**Tuning the in-plane stress of NbW3 (Cmmm) by biaxial strain in the (001) plane**

The goal is an in-plane stress of −7.47 GPa for NbW3 (Cmmm), within 1.00 GPa. The setting varied is the biaxial strain in the (001) plane. Calculations use MACE-MPA-0 in MACE. Only the settings -3, -1.5, +1.5 and +3 % are available for runs.

At +3 %, the first run gives 12.11 GPa. The value so far is too high. Since more stretching needs more tensile stress, the next setting is taken from the side this points to. That setting is +1.5 %. It gives 6.79 GPa. A straight line through the last two runs reaches the target at about −2.5 %. The nearest available setting is −3 %. The run at −3 % gives −17.85 GPa. A linear estimate from the last two runs puts the target near −1.1 %. The closest setting that can be used is −1.5 %. It gives −8.15 GPa. This meets the tolerance. The workflow ends the search.